This entry tracks a search for the biaxial strain in the (110) plane that brings the volume per atom of InP (zinc blende) to 25.07 Å³, within 0.03 Å³, using Vashishta calculations in LAMMPS 22 Jul 2025. Calculations are available only at the following settings: -2.25, -1.5, -0.75 and 0 %.

Starting from -1.5 %, the first result is 24.85 Å³.

The value so far is too low. Since stretching a crystal usually gives it more volume, the next setting to try is 0 %, which gives 25.26 Å³.

From the last two runs, a linear estimate places the target at about -0.70 %. At -0.75 %, the closest available setting, the result is 25.05 Å³.

That is close enough to the target of 25.07 Å³, and the search ends.